Using PBE in CP2K 2026.2, we look for the biaxial strain in the (100) plane at which HfTi3N4 (C2/m) reaches an in-plane stress of 5.80 GPa, allowing a deviation of 1.00 GPa. We cannot choose the setting freely, because runs are possible only at -2.4, -1.2, +1.2 and +2.4 %.

A first calculation at −1.2 % yields −6.50 GPa.
Our current result is too low. We know from physics that more stretching needs more tensile stress. This points to +1.2 % as the next setting, and the calculation gives 6.04 GPa.
Since this lies within the tolerance, no further runs are needed. In total the search took two runs.
If we interpolate between the runs, the value 5.80 GPa itself is reached at roughly +1.15 %.